Finding the pressure at which ZnO (P4_2/mnm) reaches the wanted lattice parameter c

The task was to find, by calculation with LDA in SIESTA, the pressure at which ZnO (P4_2/mnm) has a lattice parameter c of 3.239 Å within 0.001 Å. I should say that runs are possible at 0, 1.5, 3, 4.5 and 6 GPa and at nothing in between.

The first setting tried was 0 GPa, and it gave 3.219 Å.

The first run was at one end of the available settings, and its result came out too low. That leaves only the settings on one side, so the next run used 1.5 GPa, which gives 3.221 Å.

That is an improvement, but not yet enough, so the next setting was 3 GPa, further in the same direction. It gave 3.224 Å.

The result moved towards the target but didn't reach it, so I went on to 4.5 GPa, which gave 3.231 Å.

A straight line through the last two runs reaches the target at about 6.2 GPa. The nearest setting available is 6 GPa, which gave 3.239 Å.

That meets the target within the tolerance, so there was no need to go further. In all, the search used five runs.